## Crystals of space group Cm and the search for a wanted mean nearest-neighbour distance

Among 14 crystals of space group Cm, we seek a mean nearest-neighbour distance of 2.63 Å, allowing a deviation of 0.03 Å. Calculations with PBEsol in VASP proceed one candidate at a time. Before any calculation, we have the mean atomic mass of every candidate, as follows.

```
candidate	mean atomic mass (u)
Ge2Bi2Te3S2	112.24
Mg2ZrHfTi2O10	35.88
NaLiAs2Se4	61.96
AlGaIn2P4	56.28
Al2Ga3Sb5	87.19
In4Sb3As	112.44
Mg2Zn3O5	32.47
CrMoN2	43.99
Si10GeSn	39.35
MgCdTe2	97.98
Zr2TiGeO8	35.91
TaNb2N3	68.13
Cd3Hg3Te3SeS2	122.07
AlB2SbN2	33.06
```

Among crystals of space group Cm, a higher mean atomic mass mostly goes with a larger mean nearest-neighbour distance, as earlier results show. The search uses this relation to choose its candidates.

1. We begin with Ge2Bi2Te3S2, which gives 2.67 Å.
2. Since the result exceeds the target, the next candidate has a lower mean atomic mass. We take MgCdTe2 (97.98 u) and find 2.79 Å.
3. The rule of thumb fails for MgCdTe2, whose result lies further from the target. The mean atomic mass therefore does not determine everything, and we carry on. We are above the target and move to Al2Ga3Sb5, whose mean atomic mass of 87.19 u is lower. This gives 2.65 Å.

Here the result agrees with the target of 2.63 Å, which identifies this crystal as the one sought.